Which of 13 crystals of space group C2/m has a formation energy of -1.2680 eV/atom, within 0.0900 eV/atom? We calculated the formation energy for one candidate at a time with r2SCAN in VASP.

From earlier calculations, the candidates have the following mean nearest-neighbour distances:

| candidate | mean nearest-neighbour distance (Å) |
|---|---|
| Li2ScSbS4 | 2.63 |
| LaAlCu2O4 | 1.90 |
| In2CoAg3O6 | 2.01 |
| La2Si2O7 | 1.77 |
| ZrTi2MoSi4 | 2.52 |
| Co2As2O7 | 1.77 |
| Li2LaAlO4 | 1.90 |
| Mg2GeSn2O8 | 1.94 |
| Co2NiPdSi8 | 2.30 |
| YSc4N5 | 2.24 |
| Ca4AgAuO6 | 2.20 |
| HfW2Si6 | 2.62 |
| Ta3NbN4 | 2.21 |

For crystals of space group C2/m, earlier results show that a larger mean nearest-neighbour distance mostly goes with a higher formation energy. The choice of candidate follows this.

For LaAlCu2O4, the first candidate, the formation energy is -2.2358 eV/atom. Too low. A larger mean nearest-neighbour distance should help, so Ta3NbN4 (2.21 Å) comes next, giving -1.2833 eV/atom. This meets the target of -1.2680 eV/atom, so it is the crystal in question.